## Screening crystals of two elements for a chosen minimum direct gap

Runs with G0W0@PBE in ABINIT are used to find a crystal with a minimum direct gap of 3.122 eV, within 0.100 eV. There are 9 crystals of two elements to choose from, and they are calculated one at a time. The crystal structures had been relaxed with rev-vdW-DF2 before these calculations.

The table below lists the known mean atomic mass of each candidate.

```
candidate    structure  mean atomic mass (u)
BN               P-6m2                  12.4
HgI2          P4_2/nmc                 151.5
PbBr2           P6_3mc                 122.3
ZrS2         CdI2 type                  51.8
BAs        zinc blende                  42.9
PbBr2        CdI2 type                 122.3
PbCl2        CdI2 type                  92.7
HfSe2        CdI2 type                 112.1
SiC        zinc blende                  20.0
```

The choice of candidates is guided by earlier results. For crystals of two elements, those with a higher mean atomic mass mostly have a smaller minimum direct gap.

The first run is for ZrS2. It gives 2.465 eV. Too low a value calls for a lower mean atomic mass. The next candidate is SiC, at 20.0 u. The result is 5.577 eV. The straight line through the last two results points to a mean atomic mass of about 45.1 u. The next candidate is BAs, at 42.9 u. Its value is 4.115 eV. The mean atomic mass of the wanted crystal is expected between 42.9 u and 51.8 u. This follows from the results so far and the rule used in the search. No untried candidate falls between these values. The search closes after three runs. The nearest result is that of ZrS2, at 2.465 eV.